Among 11 films with (11-20) faces, we look for one with an ionisation energy of 5.587 eV, within 0.040 eV. Each candidate is calculated in turn with PBEsol in GPAW.

The candidates and their band gaps, as found in earlier calculations, are these:

```
candidate            crystal structure                     film  band gap (eV)
AlGa4As5(11-20)                    R3m                    8.1 Å           0.95
ZnCdTeSe(11-20)                   P3m1                    8.5 Å           1.57
AlIn2SbAs2(11-20)                 P3m1                    4.3 Å           1.48
Ca2TeSe(11-20)                     R3m                    4.7 Å           2.55
ScN(11-20)                    P6_3/mmc                    5.5 Å           1.04
Mg5Si5Sb2As8(11-20)                  –  10 Å, Sb at the surface           0.31
TaSi2C3(11-20)                    P3m1                    6.3 Å           0.22
MgCdTe2(11-20)                    P3m1                   11.4 Å           1.92
GaBSb2(11-20)                     P3m1                    7.9 Å           0.37
BeGeAs2(11-20)                    P3m1                    7.6 Å           0.67
Si3Ge4C(11-20)                    P3m1                    3.7 Å           0.62
```

For films with (11-20) faces, previous calculations show a trend: the band gap and the ionisation energy mostly rise together. A larger band gap therefore suggests a higher ionisation energy.

The first candidate is AlGa4As5(11-20), with an ionisation energy of 5.071 eV. Too low. The next candidate should have a larger band gap, so we take AlIn2SbAs2(11-20) (1.48 eV). Its result is 5.181 eV. This is too low, so a crystal with a larger band gap is next: MgCdTe2(11-20), with 1.92 eV. It gives 5.602 eV. That settles the search: this crystal is the one wanted.